For Hf4ZnAl6Ag (C2/m), the shear strain between [010] and [100] is sought at which the mean nearest-neighbour distance equals 2.757 Å to within 0.001 Å. The runs are done with rev-vdW-DF2 in CP2K 2026.2. Runs are available only at 0, +1.5, +3 and +4.5 %.

Starting at 0 % gives a value of 2.762 Å.
With the extreme setting, the first result was too high. The search therefore continued on the one remaining side with +1.5 %, which gave 2.758 Å.
The target of 2.757 Å is met within the tolerance, and the search is complete.